### Finding the biaxial strain in the (110) plane that gives TiH2 (I4/mmm) a chosen strain normal to the plane

The question here is at which biaxial strain in the (110) plane the strain normal to the plane of TiH2 (I4/mmm) reaches -1.69 %, within 0.20 %. I answered it with PBEsol calculations in Quantum ESPRESSO. The calculations can only be done at -1, -0.5, +0.5 and +1 %.

At -1 %, the first run gives 1.43 %. So far the result is too high. Since a crystal that is stretched in a plane usually gets thinner across it, the next setting should be +0.5 %. The run with +0.5 % gives -0.80 %. Following a straight line through the last two points, the target lies near +1.10 %. The next run is therefore at +1 %. It gives -1.68 %. This value is close enough to -1.69 %. No further runs are needed.